Screening crystals that contain aluminium for a target band gap

To identify which of 14 crystals that contain aluminium has a band gap of 0.436 eV, within 0.100 eV, candidates are calculated singly with PBE in CP2K.

For each candidate, the mean nearest-neighbour distance from previous calculations is given in the table below.

\begin{tabular}{lrr}
\hline
candidate & structure & mean nearest-neighbour distance (Å) \\
\hline
Al3In2Sb2P3 & Cm & 2.496 \\
AlGaIn2AsP3 & Pmm2 & 2.464 \\
BaAl2Ga2 & Imm2 & 2.848 \\
Al2GaSbAs2 & I-4m2 & 2.540 \\
Al4SbP3 & Amm2 & 2.425 \\
ScAlSi2O7 & C2 & 1.705 \\
AlIn2P3 & P3m1 & 2.478 \\
LaYAl2O6 & I-42m & 2.014 \\
AlInO2 & R-3m & 2.172 \\
Al8Ni2PtRu & C2 & 2.534 \\
InAlSb2 & F-43m & 2.753 \\
SrAlSiH & P3m1 & 2.126 \\
AlAs & NiAs type & 2.654 \\
LaAlSi & I4\_1md & 2.725 \\
\hline
\end{tabular}

Among crystals that contain aluminium, those with a larger mean nearest-neighbour distance have mostly had a smaller band gap in earlier results, and the search uses this as a guide.

For Al8Ni2PtRu, the first candidate, the band gap comes out as 0.000 eV. This is below the target, so the next candidate has a smaller mean nearest-neighbour distance: Al4SbP3, with a mean nearest-neighbour distance of 2.425 Å. It gives 0.462 eV. This crystal therefore meets the criterion, and the search stops after two runs.